This report covers a search for the biaxial strain in the (001) plane that gives AlGaPN (Pmm2) a mean nearest-neighbour distance of 2.061 Å within 0.001 Å, based on LDA calculations in SIESTA. Only -2, -1, 0, +1 and +2 % are available as settings for the runs.

The initial calculation is made at 0 % and returns 2.054 Å. Status: the value is too low. It is known that stretching a crystal usually moves its atoms apart. Setting +2 % lies on the side this indicates, and its result is 2.068 Å. The last two runs, joined by a straight line, point to roughly +1.0 %. Run at +1 %: 2.061 Å. This agrees with the target within tolerance, which ends the search.

For reference, the following table gives every run made so far, in chronological order.

| strain (%) | mean nearest-neighbour distance (Å) |
|---|---|
| 0 | 2.054 |
| 2 | 2.068 |
| 1 | 2.061 |